The question is which strain along [001] under uniaxial stress brings the transverse strain of LaIrGe (I4_1md) to -0.86 % within 0.08 %. I calculate this with PET-OMat-S in UPET. The available settings are -1.6, -0.8, +0.8 and +1.6 %, and I have no runs between them.

At -0.8 %, the first result is 0.34 %.

So far the result is too high, and a crystal that is stretched in one direction usually shrinks across it. I therefore tried +0.8 % next and got -0.42 %.

A linear estimate gives about +1.73 %. The nearest setting to that is +1.6 %, where the result is -0.82 %.

That is close enough to the target of -0.86 %, and the search ends here.